I want to find which of 12 crystals of space group R-3m that contain tellurium has an elastic constant C33 of 52.3 GPa, within 2.0 GPa. I calculate the elastic constant C33 for one candidate at a time with LDA in CP2K.

From earlier calculations I already have the volume per atom of each candidate:

| candidate | volume per atom (Å³) |
|---|---|
| GeSb2Te2Se2 | 26.09 |
| MnBi2Te2Se2 | 27.23 |
| Cd2TeS | 22.97 |
| Sc2Te2Se | 25.36 |
| ZnGeTe2 | 23.73 |
| Sn2TeS | 26.58 |
| Pb2TeS | 28.07 |
| CsLaTe2 | 40.71 |
| Ge2TeS | 21.83 |
| GeBi2Te2Se2 | 27.20 |
| SnSb2Te2Se2 | 27.37 |
| Sb2Te3 | 31.37 |

Previous results for crystals of space group R-3m that contain tellurium link a larger volume per atom with a lower elastic constant C33 in most cases, and I choose the next candidate with that in mind.

First run: MnBi2Te2Se2, with an elastic constant C33 of 61.3 GPa. That is too high, so next is a crystal with a larger volume per atom: Pb2TeS, at 28.07 Å³. It gives 79.8 GPa. Against the rule of thumb, Pb2TeS took the result further from the target, which shows the volume per atom is not all that matters. To bring the value down I chose Sb2Te3, whose volume per atom of 31.37 Å³ is larger. Its result is 54.9 GPa. Above target. Next candidate: CsLaTe2, volume per atom 40.71 Å³, which is larger. It gives 52.4 GPa. Close enough to 52.3 GPa. This is the one.